Finding the shear strain between [110] and [001] that gives ZnTe (zinc blende) a target band gap

Goal of this workflow: a band gap of 1.13 eV (within 0.01 eV) for ZnTe (zinc blende), reached by adjusting the shear strain between [110] and [001]. Each run is a PBEsol calculation in Quantum ESPRESSO. Only the following settings are available for runs: 0, +1.2, +2.4 and +3.6 %.

The first run, at 0 %, gives 1.26 eV. With the first run at the end of the range already too high, every remaining candidate lies on one side. The workflow picks +2.4 % and obtains 1.17 eV. A linear estimate from the last two runs suggests +3.5 %. The nearest setting on offer is +3.6 %, and it gives 1.13 eV. This is within the tolerance of the target, so the search stops here.